# Tuning the lattice parameter a of RbAsO2 (Pbcm) through the share of Rb replaced by Cs

For RbAsO2 (Pbcm), I determine with MACE-MPA-0+D3(BJ) calculations in MACE the share of Rb replaced by Cs at which the lattice parameter a comes to 7.3465 Å within 0.0300 Å. The settings available to me were 0, 25, 50, 75 and 100 %, and I have no results in between.

The initial run at 0 % gives a value of 7.2200 Å. I began at an extreme of the setting range and obtained a value below the target. That left settings on one side only, and I continued with 50 %, which yielded 7.4928 Å.

From a linear estimate based on the last two runs, I expect the target near 23 %. I run the closest available setting, 25 %, and obtain 7.3530 Å. The run at 25 % gives 7.3530 Å and thus meets the target. In total, I needed three runs.